## The maximum zone-centre phonon frequency without LO shift of crystals of space group P-3m1 that contain chlorine: a search for a set value

The task is to find a crystal with a maximum zone-centre phonon frequency without LO shift of 154.9 cm⁻¹, within 7.0 cm⁻¹. There are 11 crystals of space group P-3m1 that contain chlorine to choose from. We calculate them one by one with PBEsol in GPAW 26.7.0.

Below is the mean nearest-neighbour distance of each candidate, as found in earlier calculations.

\begin{tabular}{lr}
\hline
candidate & mean nearest-neighbour distance (Å) \\
\hline
Sc3C2Cl & 2.328 \\
Sc3Ge2Cl & 2.674 \\
Cs2ScCuCl6 & 2.707 \\
Cs2InCuCl6 & 2.741 \\
Cs2AlCuCl6 & 2.600 \\
Cs2GaCuCl6 & 2.633 \\
Sc3Si2Cl & 2.654 \\
KTlCl2 & 3.126 \\
KAgCl2 & 2.833 \\
Cs2NaCl3 & 3.178 \\
RbAgCl2 & 2.877 \\
\hline
\end{tabular}

Earlier results for crystals of space group P-3m1 that contain chlorine show a pattern. Those with a larger mean nearest-neighbour distance mostly have a lower maximum zone-centre phonon frequency without LO shift. We use this to choose the next candidate. The search begins with Cs2GaCuCl6, which gives 278.7 cm⁻¹. Too high. We need a larger mean nearest-neighbour distance, so we take RbAgCl2 (2.877 Å). It gives 184.2 cm⁻¹. The value is above the target. Next comes KTlCl2, whose mean nearest-neighbour distance is larger at 3.126 Å. The result is 157.6 cm⁻¹. This is the crystal we want. It took three runs to find it.